Looking among 15 crystals of space group R3m for an elastic constant C12 of 125.5 GPa within 6.0 GPa. Elastic constant C12 is calculated for one candidate at a time, with MACE-MPA-0 in MACE.

The volume per atom of each candidate is known from earlier calculations.

```
candidate,volume per atom (Å³)
Mn2NiPdSb2,18.7
Ta2NbCo9,12.2
Y2ScGaN4,12.6
Ga2Cd3O6,13.8
MgScGaO4,11.6
Zn4CdTeS4,23.1
TiNbCo8W2,12.4
Ta2Nb2VC5,10.9
ScB4N5,7.4
HfAlCN,10.8
ZrHfGeSnO6,15.0
Ni3Cu3Sn2,13.6
GeBiSbTe4,31.3
ZrGeC2,14.4
Ga2In2Sb3P,30.7
```

Among crystals of space group R3m, a larger volume per atom has mostly gone with a lower elastic constant C12 in earlier results. The choice follows this. First candidate: ZrHfGeSnO6, elastic constant C12 111.1 GPa. The value lies below the target, and a candidate with a smaller volume per atom is taken: Ga2Cd3O6 (13.8 Å³), which gives 113.7 GPa. The result is too low, so TiNbCo8W2 follows, its volume per atom smaller at 12.4 Å³. Result 170.8 GPa. The result is too high, so Ni3Cu3Sn2 follows, its volume per atom larger at 13.6 Å³. Result 114.2 GPa. That is too low, so the next candidate has a smaller volume per atom: Y2ScGaN4, with 12.6 Å³. It gives 122.3 GPa. This crystal lies within tolerance of the target, and the search is complete.